For Si6GeC5 (Cm), the share of Si replaced by Ga giving a lattice parameter b of 3.132 Å, within 0.004 Å, was sought. The runs used r2SCAN in the unnamed plane-wave code. Runs were available for 0, 5.56, 8.33 and 16.67 %, and only for these.

A first run was made at 16.67 %. It gave 3.124 Å. With the first run at the end of the range and its value too low, only one direction was left to search. The run at 8.33 % followed and returned 3.145 Å. The closest result was 3.124 Å, obtained with 16.67 %. No setting fell within the tolerance: the neighbouring settings 8.33 % and 16.67 % gave results on either side of 3.132 Å, and a straight line between them reached it at about 13.5 %.